Aim of this experiment: find the strain along [010] under uniaxial stress that brings the band gap of Pb2SeS (Pmm2) to 0.481 eV (tolerance 0.004 eV). Method: PW91, as implemented in Quantum ESPRESSO. For this question, only the settings -3, -1.5, 0, +1.5 and +3 % are open to us in the runs.

Run 1 is made at 0 %. Result: 0.463 eV. Too low. To learn the direction, we make a second run at -3 %, which yields 0.351 eV. The last step took us further from the target. Going to the other side, at +1.5 %, gives 0.480 eV. Since this value is within the tolerance, we stop here, after three runs.